The mean nearest-neighbour distance of Ti2AlW2C3 (P3m1) as a function of biaxial strain in the (0001) plane

The task is to find the biaxial strain in the (0001) plane at which Ti2AlW2C3 (P3m1) has a mean nearest-neighbour distance of 2.2239 Å, to within 0.0006 Å. The calculations use r2SCAN in VASP 6.6.1. The choice of settings is limited to 0, +0.5, +1 and +1.5 %.

A first run at 0 % returns 2.2107 Å.

So far the result is too low. We know that stretching a crystal usually moves its atoms apart. This points to +0.5 % as the next setting, which gives 2.2150 Å.

Fitting a straight line to the last two results puts the target near +1.53 %. The run at +1.5 %, the nearest setting, gives 2.2235 Å.

The value is close enough to the target, so the search ends after three runs.